### Selecting from crystals of space group Amm2 by target maximum zone-centre phonon frequency without LO shift

Among 12 crystals of space group Amm2, the task is to find a crystal whose maximum zone-centre phonon frequency without LO shift is 231.88 cm⁻¹ to within 20.00 cm⁻¹. The maximum zone-centre phonon frequency without LO shift is calculated with PET-OMat-S, in UPET 0.3.1, candidate by candidate. The mean nearest-neighbour distance of each candidate, from earlier calculations, is listed below.

<table>
<tr><th>candidate</th><th>mean nearest-neighbour distance (Å)</th></tr>
<tr><td>NbMnB2</td><td>2.043</td></tr>
<tr><td>TiNb2CN2</td><td>2.219</td></tr>
<tr><td>AlGa2InSb4</td><td>2.716</td></tr>
<tr><td>TiW2CN2</td><td>2.169</td></tr>
<tr><td>PtIrRuMo3</td><td>2.736</td></tr>
<tr><td>MnFeNi5Pd</td><td>2.496</td></tr>
<tr><td>Al4AsP3</td><td>2.396</td></tr>
<tr><td>FeCo9</td><td>2.467</td></tr>
<tr><td>Hf3WO8</td><td>2.103</td></tr>
<tr><td>InAu2</td><td>2.877</td></tr>
<tr><td>Zr2VRu3Si3</td><td>2.527</td></tr>
<tr><td>Fe5Co3NiPt</td><td>2.500</td></tr>
</table>

Earlier results for crystals of space group Amm2 show that those with a larger mean nearest-neighbour distance mostly have a lower maximum zone-centre phonon frequency without LO shift, which guides the choice.

1. First comes Zr2VRu3Si3. Its maximum zone-centre phonon frequency without LO shift is 417.50 cm⁻¹.
2. As the value is above the target, PtIrRuMo3 is chosen next for its larger mean nearest-neighbour distance of 2.736 Å. It yields 231.73 cm⁻¹.

Close enough to 231.88 cm⁻¹, so this crystal is the one looked for.